**Finding the biaxial strain in the (001) plane that gives PtIrSi2 (P2_1/m) the wanted mean nearest-neighbour distance**

Using UPET 0.3.1 with PET-OMat-S, I searched for the biaxial strain in the (001) plane at which the mean nearest-neighbour distance of PtIrSi2 (P2_1/m) comes to 2.409 Å, within 0.001 Å. Calculations were possible at -3.6, -2.4, -1.2 and 0 %, and at no other settings.

First run at −2.4 %: 2.413 Å.

The value so far is too high. Since stretching a crystal usually moves its atoms apart, the next run goes to −3.6 %, which gives 2.409 Å. Close enough to the target of 2.409 Å. Done after two runs.